The search described below seeks the biaxial strain in the (0001) plane at which VMoSe2S2 (P-6m2) has a maximum atomic spin moment of 0.724 μB, within 0.008 μB, with every run done with PBE+D3(BJ) in VASP 6.6.1. Runs are available at -1.2, 0, +1.2 and +2.4 % and at no other settings, which means the setting in question can only be one of these.

A first calculation at 0 % yields 0.778 μB.

This is too high, and since one run alone does not show which way to go, a second run is made at -1.2 %, giving 0.719 μB. This lies within the tolerance, so the search ends here after two runs.